Among 13 films with (001) faces that contain oxygen, one is sought whose maximum atomic spin moment lies within 0.1 μB of 4.1 μB. The maximum atomic spin moment is obtained candidate by candidate from PBE calculations in GPAW 26.7.0. For each candidate, the mean nearest-neighbour distance has already been calculated. The values are as follows.

<table>
<tr><th>candidate</th><th>crystal structure</th><th>film</th><th>mean nearest-neighbour distance (Å)</th></tr>
<tr><td>SrFePbO4(001)</td><td>–</td><td>12 Å, Pb at the surface</td><td>2.093</td></tr>
<tr><td>V2Sn3O10(001)</td><td>–</td><td>8 Å, V at the surface</td><td>1.919</td></tr>
<tr><td>Sr2MnO4(001)</td><td>–</td><td>12 Å, Sr at the surface</td><td>2.112</td></tr>
<tr><td>VO2(001)</td><td>rutile</td><td>4.3 Å</td><td>1.817</td></tr>
<tr><td>SrCaMnO4(001)</td><td>–</td><td>12 Å, Ca at the surface</td><td>2.083</td></tr>
<tr><td>SrMnPbO4(001)</td><td>–</td><td>12 Å, Pb at the surface</td><td>2.106</td></tr>
<tr><td>MnFeO2(001)</td><td>I4_1/amd</td><td>4.5 Å</td><td>2.146</td></tr>
<tr><td>SrMgFeO4(001)</td><td>–</td><td>12 Å, Mg at the surface</td><td>2.022</td></tr>
<tr><td>Sr2FeO4(001)</td><td>–</td><td>12 Å, Sr at the surface</td><td>2.109</td></tr>
<tr><td>Sr3Mn2O5(001)</td><td>–</td><td>13 Å, Mn at the surface</td><td>2.295</td></tr>
<tr><td>NiWO4(001)</td><td>P2/c</td><td>7.4 Å</td><td>1.843</td></tr>
<tr><td>SrCdFeO4(001)</td><td>–</td><td>12 Å, Cd at the surface</td><td>2.079</td></tr>
<tr><td>BaSrMnO4(001)</td><td>–</td><td>12 Å, Ba at the surface</td><td>2.130</td></tr>
</table>

Among films with (001) faces that contain oxygen, a larger mean nearest-neighbour distance has mostly gone with a larger maximum atomic spin moment in earlier results, and the choice is guided by this.

For SrMnPbO4(001), the first candidate, the maximum atomic spin moment comes out at 2.6 μB. With the result below the target, Sr3Mn2O5(001) follows, having a mean nearest-neighbour distance of 2.295 Å, which is larger. Its result is 4.4 μB. The result exceeds the target. The next candidate is therefore MnFeO2(001), whose mean nearest-neighbour distance is smaller at 2.146 Å, and it yields 4.1 μB. This crystal meets the target within the tolerance and is the one sought, found after three runs.